## Matching a target volume per atom within crystals of space group Cm

To find a volume per atom of 23.6 Å³ within 0.7 Å³ among 16 crystals of space group Cm, candidates are calculated one at a time with MACE-MPA-0+D3(BJ) in MACE 0.3.16. The mean atomic mass of each candidate is already known:

```
candidate       mean atomic mass (u)
TaNb2VO10                      41.26
Ba2Zr3HfSn2O12                 57.81
In3Sb3Te2SeS6                  82.42
HfSiC2                         57.65
In3BiTe5Se                    127.04
Ga4Sb3As                       89.89
Pt2SnSe3S3                     93.55
NaLaZr2O6                      44.03
Al6SbAs3P2                     47.53
LiPSe2                         48.96
GaAl3N4                        25.84
Ga8AsP7                        53.10
Ga4TeSe2S                      74.56
Sb3AsTe5Se                    115.72
Al3In3As2P4                    58.26
BiSb3Te3Se3                   119.40
```

Previous results for crystals of space group Cm link a higher mean atomic mass mostly to a larger volume per atom, and the choice is based on this.

1. For the first candidate, Al6SbAs3P2, the volume per atom is 22.6 Å³.
2. A higher mean atomic mass should raise the result, so Ga8AsP7 (53.10 u) is calculated next, giving 20.5 Å³.
3. Ga8AsP7 moved away from the target despite the rule of thumb, showing that the mean atomic mass does not decide alone. The search continues. Being too low, the result calls for a higher mean atomic mass. Ga4TeSe2S, with 74.56 u, gives 24.9 Å³.
4. Linearly, the last two results point to a mean atomic mass of about 68.22 u. Among the remaining candidates, Al3In3As2P4 (58.26 u) is closest. It gives 23.7 Å³.

This is the crystal sought, and the search ends.